# Choosing the strain along [0001] under uniaxial stress at which SrIn2SbP (P6_3mc) attains a required volume per atom

For SrIn2SbP (P6_3mc), which strain along [0001] under uniaxial stress gives a volume per atom of 31.18 Å³, within 0.01 Å³? We answer this with calculations in VASP, using PBE. Only the settings 0, +0.5, +1 and +1.5 % are available for calculation.

The search starts at 0 %. The result there is 31.02 Å³.

The value so far is too low. Since stretching a crystal usually gives it more volume, the next setting to try is +1 %, which gives 31.18 Å³.

That is close enough to the target to count, and the search ends here.